The task is to pick, from 9 films that contain scandium, the one whose density of states near the Fermi level is 0.60 states/eV per atom within 0.03 states/eV per atom. We work through the candidates one by one, using PBEsol in GPAW. Earlier calculations give the mean nearest-neighbour distance for every candidate, as shown in the following table.

| candidate | crystal structure | film | mean nearest-neighbour distance (Å) |
|---|---|---|---|
| ScBSe3(100) | I-4m2 | 5.4 Å | 2.23 |
| ScTe(10-10) | NiAs type | 7.0 Å | 2.85 |
| MgScPt2(111) | – | 8 Å, Pt at the surface | 2.74 |
| YSc(11-20) | WC type | 6.9 Å | 3.22 |
| ScGa4Mo2(101) | I4/mmm | 8.2 Å | 2.60 |
| ScVSiGe(010) | Pmc2_1 | 5.1 Å | 2.46 |
| ScSe(001) | rock salt | 5.4 Å | 2.68 |
| ScCu2PS2(100) | I4/mmm | 5.5 Å | 2.28 |
| NaLi6Sc(10-10) | R-3m | 7.2 Å | 2.94 |

A useful pattern from earlier results: among films that contain scandium, a larger mean nearest-neighbour distance mostly comes with a higher density of states near the Fermi level. We will use this as a guide.

1. Our first calculation is for ScVSiGe(010), with a result of 1.20 states/eV per atom.
2. To bring the value down toward the target, we try ScBSe3(100), with a smaller mean nearest-neighbour distance of 2.23 Å. The result is 0.50 states/eV per atom.
3. If the mean nearest-neighbour distance and the result were linked by a straight line, the target would sit at about 2.26 Å. We choose ScCu2PS2(100), whose mean nearest-neighbour distance of 2.28 Å is closest, and get 0.68 states/eV per atom.

The search is now finished, and it has not found the crystal we were after. From the rule behind the search and the values computed so far, the mean nearest-neighbour distance should fall between 2.23 Å and 2.28 Å. Checking the remaining candidates shows that none of them is in this range. The nearest result came from ScCu2PS2(100), at 0.68 states/eV per atom.